Which of 8 crystals of three elements has a formation energy of −0.97 eV/atom, within 0.07 eV/atom? To answer this, PBE+U calculations are run in VASP on one candidate after another. The mean atomic mass of every candidate is already known and is listed in the following table.

```
candidate  structure  mean atomic mass (u)
V4Tl3O8         Pmmn                  63.0
EuAl8Ga4      I4/mmm                  49.7
MnReO5          Pnma                  45.9
MnNi5O8        F-43m                  34.0
Gd2OsRe3    P6_3/mmc                 177.2
Mn6OF11         Amm2                  30.8
K2MnO3          Cmcm                  30.2
Cr2Pb3O6        R-3c                  74.7
```

For crystals of three elements, it is known from earlier results that the mean atomic mass and the formation energy mostly rise together: those with a higher mean atomic mass tend to have a higher formation energy. This served as a guide in choosing. The search begins with MnReO5, for which the calculation gives −1.82 eV/atom. This is too low, so a crystal with a higher mean atomic mass is tried next: Cr2Pb3O6, whose mean atomic mass is 74.7 u. It gives −1.75 eV/atom. The value falls short of the target, and the search therefore moves to a higher mean atomic mass. For Gd2OsRe3, with a mean atomic mass of 177.2 u, the result is −0.14 eV/atom. After three runs, the search stops here. The mean atomic mass of the wanted crystal should lie between 74.7 u and 177.2 u, as follows from the results gathered so far and from the rule used to guide the search. No untried candidate has a mean atomic mass in this range, and the nearest value found was −1.75 eV/atom for Cr2Pb3O6.